On the choice of biaxial strain in the (11-20) plane for a given density of Ta2W3CN4 (P-6m2)

The question addressed is which biaxial strain in the (11-20) plane brings the density of Ta2W3CN4 (P-6m2) to 14.827 g/cm³, within 0.040 g/cm³. Answers are obtained from PET-OMat-S calculations carried out in UPET. Within this study, a crystal can be evaluated at -2, -1, 0, +1 and +2 % only.

The search begins at 0 %, where the result is 15.209 g/cm³. The result up to this point is too high. Given that stretching a crystal usually lowers its density, the setting +1 % is examined next. It gives 15.013 g/cm³. A linear estimate from the two latest runs gives approximately +1.9 %. The nearest available setting is +2 %, where the result is 14.813 g/cm³. This value satisfies the tolerance, and the search therefore ends.